At which biaxial strain in the (0001) plane does Al4C3 (R-3m) have a mean nearest-neighbour distance of 1.961 Å? A deviation of up to 0.002 Å is accepted. The search uses PBEsol calculations run in VASP 6.6.1. Calculations can be performed at -1.5, 0, +1.5 and +3 % and at no other setting.

The first setting is 0 %. It yields 1.966 Å. The current value is too high. It is known that stretching a crystal usually moves its atoms apart. The next setting is chosen on that basis. The run uses -1.5 %. It gives 1.955 Å. Between -1.5 % and 0 % there is no further setting. Their results enclose the target of 1.961 Å. Each result is outside the tolerance. The nearest is 0 %. It gives 1.966 Å. The target would be reached at about -0.7 % on a straight line.